Looking through crystals of space group Pmm2 for the right maximum zone-centre phonon frequency without LO shift

We have 13 crystals of space group Pmm2 and want one whose maximum zone-centre phonon frequency without LO shift is 1228.55 cm⁻¹, give or take 20.00 cm⁻¹. The maximum zone-centre phonon frequency without LO shift is calculated with UPET at the PET-OMat-S level, one crystal at a time. For every candidate we already know the mean atomic mass, as shown in the following table.

```
candidate    mean atomic mass (u)
ZrTiW2Si4                    77.4
Al8SbAs7                     53.9
MgInB2C2                     30.8
Nb3AlAgMo3                   87.7
TaVMo2P4                     68.5
Ge2SeS                       64.1
Co7Ni                        58.9
KScHf2O6                     53.7
Ag5PdSn2                    110.4
ZnFeNiAu                     94.2
Hf3Nb5N8                     69.5
TaNb3Bi2As2                 128.4
Mg2InAu                      90.1
```

Among crystals of space group Pmm2, a higher mean atomic mass has mostly gone with a lower maximum zone-centre phonon frequency without LO shift in earlier results, and this helps us decide what to try next.

First, Mg2InAu: the calculation gives 257.24 cm⁻¹. Too low. Following the rule of thumb, we move to a lower mean atomic mass and try MgInB2C2 (30.8 u), which gives 1222.23 cm⁻¹. That falls within the tolerance, so the search among the crystals is complete.